Calculations in SevenNet with SevenNet-0 give the estimated Vickers hardness of one candidate at a time. The search covers 10 crystals of space group P3m1. The target is 2.1 GPa, within 0.1 GPa. Below is the bulk modulus of each candidate, taken from earlier calculations.

```
candidate   bulk modulus (GPa)
AlGaBAs3                    72
Al2AsP                      80
AlGa2P3                     75
AlGa2SbAs2                  53
Al2GaSb3                    47
AlGa2Sb3                    44
GaIn2As2P                   50
AlGaInSb3                   41
AlGaInP3                    71
Al4SbAs2P                   66
```

We can use a trend here. Earlier results for crystals of space group P3m1 show that the estimated Vickers hardness is mostly higher where the bulk modulus is higher. This points to the next candidate.

First up: AlGaInP3, with an estimated Vickers hardness of 4.4 GPa. The value is above the target. Next is AlGaInSb3, with a lower bulk modulus of 41 GPa. It gives 2.1 GPa. This is close enough to 2.1 GPa. The answer is AlGaInSb3, with 2.1 GPa, after two runs.